## Screening crystals of four elements for a given effective hole mass

Among 12 crystals of four elements, which one has an effective hole mass of 2.07 mₑ, within 0.04 mₑ? LDA calculations in FLEUR are run for one candidate at a time. Geometries were not relaxed here. They were taken from a relaxation with PBE. Band gap for each candidate, from earlier calculations:

\begin{tabular}{lrr}
\hline
candidate & structure & band gap (eV) \\
\hline
YSc2AlN4 & Cccm & 0.34 \\
Li3LaSbP & P3m1 & 0.33 \\
Al4SbAsP2 & Pmm2 & 0.51 \\
Y2ScInN4 & I-4m2 & 0.74 \\
LaLuAl2O6 & Imm2 & 4.38 \\
AlGa3In2N6 & C2/m & 0.48 \\
MgZnPbS3 & Imm2 & 0.56 \\
BeCdSi2P4 & I-4 & 1.26 \\
BaHfAl2O6 & P4/mmm & 1.99 \\
CdPbTeS & R3m & 0.57 \\
Sr2TiPbO6 & Fm-3m & 1.59 \\
CdPbTeSe & P3m1 & 0.66 \\
\hline
\end{tabular}

Among crystals of four elements, those with a larger band gap mostly have a larger effective hole mass. The search uses this. The search starts with YSc2AlN4. The result is 0.33 mₑ. That is too low. So the next candidate has a larger band gap: BaHfAl2O6, with 1.99 eV. It gives 2.10 mₑ. This crystal meets the target. Done.